Controlling the density of BaNi2P2 (I4/mmm) with the biaxial strain in the (001) plane: a worked exercise

Our target is a density of 5.608 g/cm³ for BaNi2P2 (I4/mmm), with a tolerance of 0.009 g/cm³. The quantity to vary is the biaxial strain in the (001) plane. Calculations are done with PET-OMat-S in UPET. Runs are possible only at the settings -2, -1, 0, +1 and +2 %.

A first calculation at 0 % yields 5.652 g/cm³. The value so far is too high. We know that stretching a crystal usually lowers its density. This tells us which side to search. The next setting is +1 %, and it gives 5.606 g/cm³. The result at +1 %, 5.606 g/cm³, is close enough to 5.608 g/cm³. We stop after two runs.